Using VASP 6.6.1 with PBEsol, we search for the strain along [100] under uniaxial stress at which Nb2Mo5 (Fmmm) reaches a uniaxial stress of −7.62 GPa, within 0.70 GPa. Calculations are available only at the following settings: -2, -1, +1 and +2 %.

The search begins at −1 %, where the result is −3.68 GPa.

The value so far is too high. Since more stretching needs more tensile stress, the next setting should lie on the side this indicates, so we try −2 %. It gives −7.63 GPa. This is within the tolerance of the target, so the search ends here.